Here the biaxial strain in the (001) plane is varied until the in-plane stress of Y3ZnTlP4 (P-43m) comes to 0.940 GPa, allowing 0.100 GPa either way. Each run is a PET-OMAD-S calculation in UPET. Of all the settings one might want, only -1.6, -0.8, +0.8 and +1.6 % can actually be computed.

The first calculation is at +0.8 % and yields 0.510 GPa. The value so far is too low. Since more stretching needs more tensile stress, the next setting to try is +1.6 %, which gives 1.004 GPa. That counts as a match for the target, and the search is finished after two runs. For reference, interpolation between the runs puts exactly 0.940 GPa at about +1.496 %.